We search 13 crystals of two elements for one with a band gap of 4.240 eV, within 0.200 eV, and calculate each candidate in turn with HSE03 in the unnamed plane-wave code. We take the structures from an earlier relaxation with PBEsol.

The following table gives the mean atomic mass, known in advance, for each candidate.

| candidate | mean atomic mass (u) |
|---|---|
| GaAs (wurtzite) | 72.32 |
| ZrO2 (P4_2/nmc) | 41.07 |
| Ga2O3 (R-3c) | 37.49 |
| NiTe (NiAs type) | 93.15 |
| GaN (wurtzite) | 41.87 |
| ZrO2 (P2_1/c) | 41.07 |
| NbO2 (I4/mmm) | 41.63 |
| Si3Ge (P-4m2) | 39.22 |
| SnO2 (rutile) | 50.24 |
| TiO2 (Pnma) | 26.62 |
| Si9Ge5 (R3m) | 43.99 |
| FeSe2 (Pnnm) | 71.26 |
| Ge3Sb4 (P31c) | 100.70 |

Among crystals of two elements, a higher mean atomic mass mostly goes with a smaller band gap, according to earlier results. This guides which candidate we try. The first candidate is NiTe, and its band gap comes out as 0.000 eV. We need a higher result, so we take GaN, with a lower mean atomic mass of 41.87 u. The calculation gives 2.986 eV. Too low, so we pick TiO2, with a lower mean atomic mass of 26.62 u, and get 4.530 eV. From the last two points, a straight line gave about 29.48 u for the mean atomic mass at the target. Ga2O3, with 37.49 u, was nearest among those left and gave 4.290 eV. This crystal matches the target of 4.240 eV, and the search ends.